Using PBEsol in VASP, I searched for the share of Al replaced by Ga that brings the mean nearest-neighbour distance of Al2AsP (Pmc2_1) to 2.382 Å, within 0.001 Å. The available settings are 0, 25, 50, 75 and 100 %. No runs are possible between or beyond these values.

The search began at 100 %, with a result of 2.377 Å. Starting from the extreme setting gave a result below the target, so there was only one direction left to go. I moved to 75 %, and the result was 2.382 Å. Since this lies within the tolerance, no further runs were needed. The search took two runs in total.